The question was at which pressure the minimum direct gap of H4C5 (P2_1/c) reached 2.95 eV, within 0.01 eV. It was answered with rVV10 calculations in VASP. Runs were available for 0, 0.5, 1 and 1.5 GPa, and only for these.

A first run was made at 0 GPa. It gave 2.99 eV. Next came 1 GPa, which gave 2.91 eV. It was chosen because the first run, made at an extreme setting, had given a value that was too high, leaving settings on one side only. From the last two runs, a linear estimate placed the target near 0.50 GPa. Since 0.5 GPa was the closest available setting, it was used, giving 2.95 eV. This lay close enough to 2.95 eV, and the search was ended after three runs.

The following table records every run in the order it was made.

| pressure (GPa) | minimum direct gap (eV) |
|---|---|
| 0 | 2.99 |
| 1 | 2.91 |
| 0.5 | 2.95 |